At which strain along [001] under uniaxial stress does the transverse strain of HfPtSi (Pnma) reach 0.90 %, within 0.09 %? We answer this with PET-OMat-S+D3(BJ) calculations in UPET 0.3.1. We can only run the calculation at -3, -1.5, +1.5 and +3 %. No other settings are available.

The first setting is -1.5 %. It gives 0.45 %.

With the value too low, and knowing that a crystal that is stretched in one direction usually shrinks across it, we choose -3 %. This run gives 0.92 %.

The result lies within the tolerance of the target value. We stop.